Goal for Ga2B3N5 (Cm): find the biaxial strain in the (010) plane at which its strain normal to the plane reaches 0.27 %, within 0.06 %. We calculate this with HSE06 in VASP. The available settings are limited to -1.5, -0.75, +0.75 and +1.5 %, and the answer must be sought among these.

Run 1 at -1.5 % gives 0.65 %.

The value so far is too high. Since a crystal that is stretched in a plane usually gets thinner across it, the next run uses -0.75 %, which gives 0.29 %. Good enough. At -0.75 % the result is 0.29 %, so we stop here after two runs.